The search covers 10 films with (11-20) faces that contain nitrogen. For each candidate, GPAW 26.7.0 calculates the electron affinity with HSE06@PBE. The target is 2.96 eV, with a tolerance of 0.09 eV. The crystal structures were relaxed beforehand with PBE. The table below gives the known band gap of each candidate. The values are taken from earlier calculations.

```
candidate          crystal structure                     film  band gap (eV)
Li4IN(11-20)                    R-3m                    3.9 Å           2.39
YInN2(11-20)                    R-3m                    6.9 Å           1.11
AlN(11-20)                         –  11 Å, Al at the surface           4.20
Ga3AlN4(11-20)                  P3m1                    4.8 Å           2.52
BN(11-20)                   wurtzite                    5.1 Å           5.43
Al5B5As2N8(11-20)                  –   7 Å, As at the surface           2.42
AlGaInN3(11-20)                 P3m1                    4.9 Å           1.68
InAlN2(11-20)                    R3m                   10.0 Å           1.82
AlGaB2N4(11-20)                 P3m1                    7.2 Å           3.29
CaCN2(11-20)                    R-3m                    9.3 Å           3.83
```

The choice of candidates is guided by earlier results for films with (11-20) faces that contain nitrogen. In these, the electron affinity is mostly smaller when the band gap is larger.

The search begins with CaCN2(11-20), which gives an electron affinity of 1.30 eV.

The value is too low. AlGaInN3(11-20) is calculated next, because its band gap of 1.68 eV is smaller. The result is 4.29 eV.

From the two latest results, a linear estimate puts the target at a band gap of 2.64 eV. The next candidate is Ga3AlN4(11-20), whose band gap is 2.52 eV. The calculation gives 3.84 eV.

The value exceeds the target. A crystal with a larger band gap is chosen next: AlGaB2N4(11-20), at 3.29 eV. It gives 2.63 eV.

No crystal meeting the target of 2.96 eV was found. The search rule and the computed results narrow the band gap to the range from 2.52 eV to 3.29 eV. None of the candidates not yet computed lies within that range. The closest computed value was 2.63 eV, for AlGaB2N4(11-20).